Using PBEsol in Quantum ESPRESSO 7.5, we calculate the minimum direct gap of 14 crystals that contain zinc one by one until one reaches 4.4 eV within 0.1 eV. Previous calculations supply the formation energy for each candidate, listed here.

| candidate | structure | formation energy (eV/atom) |
|---|---|---|
| Cs3ZnCl5 | I4/mcm | -1.823 |
| MgZnPI | Pmm2 | -0.549 |
| MgZn3O4 | R-3m | -1.719 |
| ZnS | zinc blende | -0.825 |
| ZnGeO3 | Amm2 | -1.574 |
| Zn7Se6S | Imm2 | -0.684 |
| Zn5Te4Se | R3m | -0.429 |
| Zn3CdHgSe5 | Imm2 | -0.534 |
| MgZn4O5 | I-4m2 | -1.704 |
| Cs2ZnCdO3 | Pc | -1.200 |
| Zn2SeS | Pmc2_1 | -0.735 |
| Zn4TeSe3 | P3m1 | -0.570 |
| Zn4Te2SeS | Pm | -0.509 |
| MgZn2CdO4 | Ima2 | -1.606 |

The search draws on earlier results for crystals that contain zinc, in which the minimum direct gap is mostly smaller where the formation energy is higher.

Our first calculation, on MgZnPI, returns 2.0 eV. Since the value lies below the target, we choose a lower formation energy and calculate Cs3ZnCl5 (-1.823 eV/atom), which gives 4.4 eV. It is the crystal the search is after, so no further candidate is checked.